Matching a wanted mean nearest-neighbour distance within crystals that contain carbon: a computational search

We search 10 crystals that contain carbon for one with a mean nearest-neighbour distance of 1.48 Å (to within 0.02 Å), calculating candidates one by one with SevenNet-l3i5+D3(BJ) in SevenNet 0.13.0. The candidates and their known mean atomic mass are as follows.

```
candidate    structure  mean atomic mass (u)
SrCO3             R-3c                 29.53
Li2CO3            C2/c                 12.31
HfSiC2            P3m1                 57.65
HfC        zinc blende                 95.25
ZrSiC2          P6_3mc                 35.83
HfSi5C6           P3m1                 32.58
SiC        zinc blende                 20.05
ZnCdC2O6           R-3                 29.78
CO2             P3_221                 14.67
Na3LiC2O6        P-6m2                 16.33
```

Among crystals that contain carbon, a higher mean atomic mass has mostly gone with a larger mean nearest-neighbour distance in earlier results. We use this to pick candidates.

1. The first candidate is SrCO3, with a mean nearest-neighbour distance of 1.54 Å.
2. To bring the value down, the search moves to a lower mean atomic mass and takes SiC (20.05 u), which gives 1.88 Å.
3. The result for SiC breaks the rule of thumb, a reminder that the mean atomic mass is not the only factor. The search continues. To bring the value down, the search moves to a lower mean atomic mass and takes Li2CO3 (12.31 u), which gives 1.50 Å.

This crystal is the one we were looking for, and the search ends here after three runs.